Finding the shear strain between [001] and [110] at which AlAs (zinc blende) reaches a target minimum direct gap

Which shear strain between [001] and [110] gives AlAs (zinc blende) a minimum direct gap of 2.47 eV, to within 0.01 eV? This is determined by calculations with r2SCAN in the unnamed plane-wave code. The available settings are 0, +1.5, +3 and +4.5 %, and runs at any other setting are not possible.

The first run, at 0 %, gives 2.63 eV.

The value from the first run, taken at a range limit, exceeds the target. The search continues on the one open side with +1.5 %, which gives 2.56 eV.

From the last two runs, a linear estimate gives roughly +3.4 %. The closest setting that can be used is +3 %. It yields 2.47 eV.

This is within the tolerance, and the search ends after three runs.